## Finding the right electron affinity among films with (010) faces

Our candidates are 14 films with (010) faces. The goal is an electron affinity of 3.4 eV, within 0.2 eV. Each calculation uses PBE in Quantum ESPRESSO 7.5 and covers one crystal.

Here is the band gap of each candidate, as found in earlier calculations.

| candidate | crystal structure | film | band gap (eV) |
|---|---|---|---|
| CuAgS(010) | Cmcm | 10.3 Å | 0.480 |
| Si7Ge(010) | Cmm2 | 9.5 Å, H-capped | 0.741 |
| Ag2GeS3(010) | Cmc2_1 | 3.5 Å | 1.453 |
| Si2GeSn3(010) | Imm2 | 8.6 Å, H-capped | 0.185 |
| Al2GaAs2P(010) | Cm | 6.0 Å | 0.401 |
| ZnSiN2(010) | Pna2_1 | 15.8 Å | 2.522 |
| TiSiO4(010) | Cmmm | 9.5 Å | 0.621 |
| AlH3(010) | Pnnm | 11.1 Å | 2.838 |
| Al3GaAs3P(010) | Cm | 4.0 Å | 1.917 |
| Sn3PbO8(010) | Cmmm | 6.9 Å | 0.593 |
| SiCO4(010) | – | 8 Å, O at the surface | 5.577 |
| CsRbAu2Se2(010) | Amm2 | 7.2 Å | 1.683 |
| Al2InP3(010) | Imm2 | 12.0 Å | 1.119 |
| CaTi2O5(010) | Pmmn | 11.8 Å | 2.892 |

Among films with (010) faces, a larger band gap mostly goes with a smaller electron affinity, according to earlier results. That helps us pick the next candidate. The first candidate is Ag2GeS3(010). Its electron affinity comes out as 4.0 eV. Too high. The next candidate should have a larger band gap. We choose Al3GaAs3P(010), whose band gap is 1.917 eV, and get 3.7 eV. Draw a straight line through the last two results. It reaches the target near a band gap of 2.381 eV. The closest remaining candidate is ZnSiN2(010) (2.522 eV), and it gives 3.5 eV. The search is over after three runs: this crystal is the one we were looking for.